Calculations with LDA, performed in the unnamed plane-wave code, are used to determine the biaxial strain in the (100) plane at which the strain normal to the plane of SnSiO4 (Cmmm) equals -0.83 % to within 0.08 %. Within this study, a crystal can be evaluated at -1.6, -0.8, +0.8 and +1.6 % only.

At -1.6 %, the initial calculation yields 0.80 %. So far the value is too high. It is known that a crystal that is stretched in a plane usually gets thinner across it. The search therefore moves to +0.8 %, and the result is -0.39 %. A linear estimate from the two latest runs gives approximately +1.69 %. The nearest available setting is +1.6 %, where the result is -0.78 %. This value satisfies the tolerance, and the search therefore ends.

The runs described above are listed below in the order in which they were carried out.

```
strain (%)  normal strain (%)
-1.6                     0.80
0.8                     -0.39
1.6                     -0.78
```